**Identification of a crystal with a specified density of states near the Fermi level among crystals that contain nitrogen**

The task was to find which of 9 crystals that contain nitrogen has a density of states near the Fermi level of 1.0 states/eV per atom, within 0.1 states/eV per atom. The density of states near the Fermi level was calculated for one candidate at a time with BLYP in VASP. The crystal structures had been relaxed with r2SCAN beforehand.

The candidates and their known mean atomic mass were as follows.

| candidate | structure | mean atomic mass (u) |
|---|---|---|
| MgSc2N | P6_3/mmc | 32 |
| Ti3N2 | R-3c | 34 |
| Ti2Nb2CN3 | P4mm | 42 |
| VWN2 | Imm2 | 66 |
| Zr2Nb2CN3 | P4mm | 53 |
| Al2In2As3N | Amm2 | 65 |
| Hf2Nb2CN3 | P4mm | 75 |
| Nb2V2CN3 | P4mm | 43 |
| ZrN | rock salt | 53 |

Among crystals that contain nitrogen, earlier data showed mean atomic mass and density of states near the Fermi level mostly moving in opposite directions: a higher mean atomic mass usually meant a lower density of states near the Fermi level. Candidates were picked accordingly. The first candidate was VWN2, with a density of states near the Fermi level of 0.5 states/eV per atom. With the result too low, the search moved to a lower mean atomic mass: Ti2Nb2CN3 (42 u), which gave 0.4 states/eV per atom. For Ti2Nb2CN3, the value went the wrong way despite the mean atomic mass. Other factors evidently played a part, and the search went on. Since the value fell short of the target, MgSc2N was chosen for its lower mean atomic mass of 32 u. The result was 1.0 states/eV per atom. The requirement was met, and no further crystals were examined.